## Volume per atom across crystals that contain gallium: finding a suitable candidate

We look among 16 crystals that contain gallium for one with a volume per atom of 12.19 Å³, to within 0.70 Å³. Each candidate is calculated separately with PET-MAD-S 1.6+D3(BJ) in UPET. The table below gives the known mean atomic mass of each candidate.

| candidate | mean atomic mass (u) |
|---|---|
| Ga4PN3 (P-43m) | 44 |
| GaIn2AsP2 (Imm2) | 73 |
| Ga6Cu2AsP3Te4 (Fmm2) | 76 |
| GaInTe2 (Pm) | 110 |
| Ga2SeS (P6_3mc) | 63 |
| GaInAg2S4 (I-42m) | 66 |
| Ga2In4Se5S (Cm) | 85 |
| GaTlTeSe (P-6m2) | 120 |
| AlGa2In3Se3S3 (Cm) | 70 |
| Al2GaAsP2 (P3m1) | 43 |
| GaInSbP (Pmc2_1) | 84 |
| Al2GaP3 (P3m1) | 36 |
| Ga4Te3S (P3m1) | 87 |
| GaB3AsN3 (Cm) | 27 |
| Al2GaInP4 (Pm) | 45 |
| Ga3InSe3S (P3m1) | 74 |

For crystals that contain gallium, previous results indicate that the volume per atom mostly rises with the mean atomic mass: a higher mean atomic mass tends to mean a larger volume per atom. The choice of candidate follows this trend.

First up is Al2GaP3, with a calculated volume per atom of 20.14 Å³.

To bring the value down toward the target, we try a lower mean atomic mass. GaB3AsN3, at 27 u, gives 12.16 Å³.

This is close enough to the target, and the search among the candidates ends here after two runs.